Here we're looking for the biaxial strain in the (010) plane that gives SiGe4SnPb2 (Amm2) an in-plane stress of 0.8 GPa, within 0.2 GPa. The calculations are done with r2SCAN in the unnamed plane-wave code. Keep in mind that the choices are -1.5, -0.75, +0.75 and +1.5 %. We can't do a run at any other setting.

Our first run is at −0.75 %, and it comes out at −0.9 GPa.

We know that more stretching needs more tensile stress. With the current value too low, the sensible next step is +0.75 %, and that gives 0.8 GPa. So we're within the tolerance, and that ends the search.